Which of 9 crystals that contain sulfur has an effective hole mass of 0.703 mₑ, to within 0.020 mₑ? To answer this, the effective hole mass is calculated for one candidate at a time, with PBEsol in SIESTA 5.4.2. The table below lists the band gap of each candidate, taken from earlier calculations.

```
candidate          band gap (eV)
ZnCu2SiS4 (I-4)              1.9
Ga2S3 (Cc)                   1.9
Mg3Cd2Se2S3 (R3m)            1.8
Mg5Te4S (R3m)                1.9
VTl3Se3S (R3m)               1.4
HfTiS4 (Pc)                  0.4
Ga2HgS4 (Ama2)               0.7
NaLi5S3 (Imm2)               3.5
Zn3CdS4 (P3m1)               1.6
```

For crystals that contain sulfur, previous results indicate that the effective hole mass is mostly larger where the band gap is larger. The search makes use of this when choosing the next crystal.

We start with Ga2HgS4. Its effective hole mass is 0.379 mₑ.

As the result lies below the target, the next choice is ZnCu2SiS4, with a larger band gap of 1.9 eV. It gives 0.979 mₑ.

From the last two results, a straight line suggests a band gap of about 1.3 eV. The remaining candidate closest to this is VTl3Se3S (1.4 eV), giving 0.698 mₑ.

This crystal meets the requirement, and the search is complete.